We calculate the mean nearest-neighbour distance of PbO (P4/nmm) with PBE+D3(BJ) in GPAW at several values of the biaxial strain in the (001) plane until it equals 2.320 Å within 0.001 Å. Runs are possible only at -1.5, -1, -0.5 and 0 %.

Start at 0 %, which gives 2.333 Å.

Because stretching a crystal usually moves its atoms apart, a value that is too high calls for −0.5 %. Result: 2.329 Å.

A linear estimate puts the target at about −1.63 %, so −1.5 % is next and gives 2.320 Å.

The target of 2.320 Å is met within the tolerance, and the search stops here.

In order, the runs were as follows.

```
strain (%)  mean nearest-neighbour distance (Å)
0                                         2.333
−0.5                                      2.329
−1.5                                      2.320
```